We ask which of 11 films with (100) faces that contain silicon has a work function of 4.27 eV, within 0.03 eV. We compute the work function for one candidate at a time with r2SCAN in the unnamed plane-wave code.

For each candidate, the mean nearest-neighbour distance is known from previous calculations. These values are shown below.

```
candidate,crystal structure,film,mean nearest-neighbour distance (Å)
YNi2Si2(100),I4/mmm,3.9 Å,2.339
LaCu2Si2(100),I4/mmm,8.3 Å,2.508
ThOs2Si2(100),I4/mmm,6.3 Å,2.525
HfCo2Si2(100),I4/mmm,7.4 Å,2.317
Hf2TaSi2(100),P4/mbm,6.8 Å,2.585
Si2GeSnC2(100),Imm2,9.3 Å,2.009
ZrHf2NbSi4(100),–,"11 Å, Nb at the surface",2.606
TaW2Si6(100),C2/m,7.9 Å,2.544
ZrTiSi3Ge(100),C2,10.9 Å,2.534
ZrTiSi2Ge2(100),C2,8.7 Å,2.567
ZrSi(100),Pnma,3.5 Å,2.554
```

The choice of candidates follows a trend in earlier results for films with (100) faces that contain silicon. There, a larger mean nearest-neighbour distance mostly comes with a smaller work function.

The search begins with HfCo2Si2(100). Its work function is 4.63 eV.

Since the value is above the target, we try ThOs2Si2(100), with a larger mean nearest-neighbour distance of 2.525 Å. This gives 4.28 eV.

ThOs2Si2(100) meets the target with 4.28 eV. The search took two runs.